Candidate by candidate, PET-MAD-S 1.6 calculations in UPET 0.3.1 test 13 crystals of three elements for a maximum zone-centre phonon frequency without LO shift within 30 cm⁻¹ of 188 cm⁻¹.

Earlier calculations already give the mean nearest-neighbour distance of each candidate, listed below.

| candidate | mean nearest-neighbour distance (Å) |
|---|---|
| Ge4Te3Se (C2/m) | 2.91 |
| BaMo3Te3 (P6_3/m) | 2.87 |
| W2SiGe3 (Amm2) | 2.65 |
| Ga2BiN3 (Cm) | 1.99 |
| KInBr2 (P-3m1) | 3.31 |
| GaInAs2 (R3m) | 2.50 |
| YH2Cl (P6/mmm) | 2.33 |
| CaIF (P4/nmm) | 2.67 |
| BaHfS3 (P3m1) | 2.67 |
| Ta3NbC4 (R-3m) | 2.23 |
| Au4Br3N3 (C2) | 2.17 |
| InPt6P (P4/mmm) | 2.74 |
| KHCl2 (I4/mcm) | 1.98 |

For crystals of three elements, earlier results link the two properties in opposite directions: where the mean nearest-neighbour distance is larger, the maximum zone-centre phonon frequency without LO shift is mostly lower. That pattern steers the search. First up is YH2Cl, yielding 1324 cm⁻¹. Too high. We turn to KInBr2, whose mean nearest-neighbour distance is larger at 3.31 Å, and obtain 135 cm⁻¹. The result falls short. The next candidate, Ge4Te3Se, has a smaller mean nearest-neighbour distance of 2.91 Å and yields 168 cm⁻¹. The result meets the target of 188 cm⁻¹, so this crystal is the answer.